Goal: a pressure of 3.9 GPa (within 0.6 GPa) for Cu (fcc), to be reached by adjusting the uniaxial strain along z. All runs used PBEsol in the unnamed plane-wave code. Runs were possible only at -4.66, -2.2, -0.54 and +1.31 %.

The series began at -0.54 %, with a result of 0.9 GPa. Since the value was too low and stretching a crystal lowers the pressure in it, the setting was moved to -2.2 %. That run gave 4.0 GPa. That met the target within the tolerance. The search was closed after two runs.